**Screening films that contain germanium for a chosen value of the electron affinity**

Using PBEsol in the unnamed plane-wave code, we calculate the electron affinity of 12 films that contain germanium one at a time until one comes to 4.045 eV, within 0.030 eV. For reference, the table below lists the mean nearest-neighbour distance of every candidate, taken from earlier calculations.

```
candidate	crystal structure	film	mean nearest-neighbour distance (Å)
Hg5Ge3Pb2S5(11-20)	–	9 Å, Pb at the surface	2.54
GeSn2N4(010)	P2_1/m	6.6 Å	1.89
Si3Ge2SnC2(11-20)	P3m1	9.0 Å	2.08
CdGeAs2(110)	I-42d	8.4 Å	2.46
Ge3SnTe2Se2(010)	Cm	6.2 Å	2.60
CdGeAsP(11-20)	R3m	8.1 Å	2.41
GeSb2Te4(0001)	R-3m	12.9 Å	2.96
ZnBeGeSnP4(100)	I-4	10.8 Å	2.25
Ga2GeTe(110)	I-42d	8.4 Å	2.50
GeSn4Te2S3(010)	R3m	6.2 Å	2.62
Ag2HgGeSe4(100)	I-42m	5.9 Å	2.41
Sc2GeTe3Se(010)	Imm2	14.5 Å	2.71
```

Among films that contain germanium, a larger mean nearest-neighbour distance has mostly gone together with a smaller electron affinity in earlier results, and we use this to choose.

For the first candidate, Si3Ge2SnC2(11-20), the calculation gives 4.621 eV. To bring the value down, we pick CdGeAsP(11-20), whose mean nearest-neighbour distance of 2.41 Å is larger. This yields 4.651 eV. Here the rule of thumb fails, since CdGeAsP(11-20) moves the result away from the target. We bear in mind that the mean nearest-neighbour distance is not all that counts and continue. To bring the value down, we pick Sc2GeTe3Se(010), whose mean nearest-neighbour distance of 2.71 Å is larger. This yields 4.297 eV. Fitting a straight line to the last two results gives a mean nearest-neighbour distance of about 2.92 Å for the target. The best match left is GeSb2Te4(0001), with 2.96 Å, and it gives 4.030 eV. This is the crystal we were looking for, and the search ends here.